Strain along the line at right angles to a shortest lattice vector under uniaxial stress as a handle on the band gap of Bi2Te2Se (single layer)

For Bi2Te2Se (single layer), we want the strain along the line at right angles to a shortest lattice vector under uniaxial stress that gives a band gap of 0.93 eV within 0.01 eV. Calculations with PBE in VASP settle this. Runs are possible only at the following settings: -2, 0, +1 and +2 %.

The search begins with a run at 0 %, which gives 1.01 eV.

Too high so far, and with one point the direction is unknown. The run at +2 % gives 0.93 eV. That is within the tolerance, which ends the search after two runs.